On the pressure required for a prescribed mean nearest-neighbour distance of SrTiGa2Pt2 (Imm2)

At which pressure does the mean nearest-neighbour distance of SrTiGa2Pt2 (Imm2) come to 2.6357 Å, within 0.0007 Å? This is determined from PET-OMAD-S calculations carried out in UPET 0.3.1. Within the present scheme, calculations are possible exclusively at 0, 0.5, 1 and 2 GPa.

A first calculation at 2 GPa gives 2.6252 Å.

The current value is too low. It is known that pressure usually brings the atoms closer together. The search therefore moves to 0.5 GPa, which yields 2.6353 Å.

This value meets the target of 2.6357 Å within the tolerance, and no further run is needed.